Required pressure for a given lattice parameter a of Cu2P2O7 (C2/m)

I need the pressure at which Cu2P2O7 (C2/m) has a lattice parameter a of 7.12 Å, with a tolerance of 0.02 Å. To find it I ran SevenNet-l3i5 calculations in SevenNet at several settings. My runs are limited to 0, 3, 6 and 12 GPa.

The first run, at 12 GPa, gives 6.66 Å. The value so far is too low. Since pressure usually shortens the lattice parameters, I moved to 6 GPa, which gave 6.80 Å. Since the change went the right way but fell short, the next setting is 3 GPa, further along. Result: 6.92 Å. From the last two runs, a linear estimate points to about -2.0 GPa, so I chose 0 GPa as the nearest available setting. It gives 7.12 Å. This is close enough to the target of 7.12 Å, and the search ends after four runs.